**Target net spin moment per atom: a search through crystals of space group C2/m that contain silicon**

Aim of this series: pick out, from 8 crystals of space group C2/m that contain silicon, a crystal with a net spin moment per atom of 0.68 μB within 0.01 μB, calculating one candidate at a time with PBEsol in GPAW 26.7.0. The density of states near the Fermi level of each candidate was already known from earlier calculations:

\begin{tabular}{lr}
\hline
candidate & DOS within 0.2 eV of the Fermi level (states/eV per atom) \\
\hline
TaMnSi2Pb2 & 0.60 \\
HfMnSi2Pb2 & 0.62 \\
CaZrMn4Si4 & 0.54 \\
ZrVCo4Si4 & 0.59 \\
TiMnSi2Pb2 & 0.70 \\
TaFeSi2Pb2 & 0.59 \\
CaHfMn4Si4 & 0.51 \\
CaTiMn4Si4 & 0.57 \\
\hline
\end{tabular}

Earlier results for crystals of space group C2/m that contain silicon showed that those with a higher density of states near the Fermi level mostly had a smaller net spin moment per atom. This guided the choice of candidates.

Run 1 was on TiMnSi2Pb2. The net spin moment per atom came to 0.56 μB. The last result was below the target. Next was TaMnSi2Pb2, chosen for its lower density of states near the Fermi level of 0.60 states/eV per atom, and it gave 0.54 μB. TaMnSi2Pb2 went the wrong way, against the rule of thumb. The density of states near the Fermi level evidently did not decide the result alone. Continued. Since the value was too low, the next candidate needed a lower density of states near the Fermi level. CaZrMn4Si4, at 0.54 states/eV per atom, was run and gave 0.68 μB. The value fell within the tolerance, so the search ended with this crystal.